### Finding the isotropic strain that gives BN (wurtzite) the pressure I want

To find the isotropic strain at which BN (wurtzite) has a pressure of 10 GPa (within 1 GPa), I ran a series of PBE calculations with the unnamed plane-wave code. Only -3, -2.4, -1.8, -1.2 and -0.6 % are available as settings for the runs.

At -0.6 %, the first result is 7 GPa. Because compressing the lattice raises the pressure, a result that is too low points toward -1.8 %. Running that setting gives 22 GPa. The target lies between the results at -1.8 % and -0.6 %, so the next run is at -1.2 %, in between, and it gives 14 GPa. The target of 10 GPa lies between the results for -1.2 % and -0.6 %, which are neighbouring settings, but neither result is within the tolerance. The closest is -0.6 % at 7 GPa, and a straight line between the two results would reach the target at about -0.86 %.